This search determines the biaxial strain in the (100) plane that brings the density of Co2NiRuSi8 (P2/m) to 5.263 g/cm³ (tolerance 0.006 g/cm³). Each run is a PBE calculation in the unnamed code. Runs are available only at -3.6, -2.4, -1.2 and 0 %.

Run 1 at 0 %: 5.147 g/cm³. The result so far is too low. Since stretching a crystal usually lowers its density, the next run uses -2.4 %, which gives 5.240 g/cm³. The last step went the right way but not far enough, so the next run is at -3.6 %. It gives 5.261 g/cm³. The value falls inside the tolerance, and the search ends here.